Goal of this workflow: among 12 crystals of space group Pmmm that contain palladium, find one whose transverse speed of sound is within 0.03 km/s of 2.98 km/s. The candidates are calculated one at a time in UPET at the PET-OMat-S level.

From earlier calculations, the mean nearest-neighbour distance of every candidate is already known:

```
candidate  mean nearest-neighbour distance (Å)
MnFeCoPd                                 2.582
MnCuPd2                                  2.658
FeCoNiPd                                 2.559
Mn2Ni5Pd                                 2.523
InAu2Pd                                  2.918
CoPdPtRu                                 2.681
MnPd2Ru                                  2.708
MnCoNiPd                                 2.587
FeNiPdRh                                 2.616
V2Ni5Pd5                                 2.574
NiPdPtRu                                 2.696
CoCuPdPt                                 2.635
```

Earlier results for crystals of space group Pmmm that contain palladium show that those with a larger mean nearest-neighbour distance mostly have a lower transverse speed of sound. This guides which candidate to try next.

Our first calculation is for CoCuPdPt, with a result of 2.19 km/s. Below target. Going to a smaller mean nearest-neighbour distance, we calculate Mn2Ni5Pd (2.523 Å) and get 3.07 km/s. A straight line through the last two results puts the target at a mean nearest-neighbour distance of about 2.534 Å. Of the candidates left, FeCoNiPd comes nearest with 2.559 Å, and it gives 2.97 km/s. This crystal meets the target within the tolerance. The search took three runs in total.